### Picking out one of the crystals that contain zirconium by its formation energy

Among 13 crystals that contain zirconium, I looked for one with a formation energy of -1.15 eV/atom (within 0.10 eV/atom), calculating the candidates one after another with PBEsol in the unnamed plane-wave code. The mean atomic mass, known beforehand for all candidates, is given in the table below.

| candidate | structure | mean atomic mass (u) |
|---|---|---|
| ZrTaSi | Ima2 | 100.09 |
| Zr2HfTiO8 | I-4 | 44.73 |
| Zr2Ag | I4/mmm | 96.77 |
| Zr2HfCN2 | P3m1 | 66.83 |
| ZrWSi | P3m1 | 101.05 |
| ZrTiNb2N4 | I-4m2 | 47.62 |
| ZrGeO4 | P4/nbm | 37.98 |
| ZrTiSi | R3m | 55.73 |
| ZrNb2Pb3O9 | Cm | 69.51 |
| Zr3C2N | P6_322 | 51.95 |
| ZrAs | wurtzite | 83.07 |
| ZrCrCN | P3m1 | 42.31 |
| ZrNbC | R3m | 65.38 |

The choice of candidates is guided by earlier results for crystals that contain zirconium, in which a higher mean atomic mass has mostly gone together with a higher formation energy.

For the first candidate, ZrAs, the calculated formation energy is -0.34 eV/atom. Being too high, this calls for a candidate with a mean atomic mass that is lower. ZrNbC, at 65.38 u, gives -0.57 eV/atom. As the result lies above the target, the search continues with ZrTiSi, where the mean atomic mass is lower at 55.73 u, and obtains -0.29 eV/atom. The result for ZrTiSi moved away from the target, against the rule of thumb, so the mean atomic mass is evidently not all that matters. The search continues regardless. As the result lies above the target, the search continues with ZrGeO4, where the mean atomic mass is lower at 37.98 u, and obtains -2.61 eV/atom. Following a linear estimate based on the last two results, a mean atomic mass near 49.15 u should hit the target. Among the candidates left, ZrTiNb2N4 (47.62 u) is nearest and gives -1.53 eV/atom. The last two results, joined by a straight line, suggest a mean atomic mass of about 51.01 u. That makes Zr3C2N the next choice, with 51.95 u, and it returns -1.12 eV/atom. This crystal fits the requirement, so no further candidates need to be checked.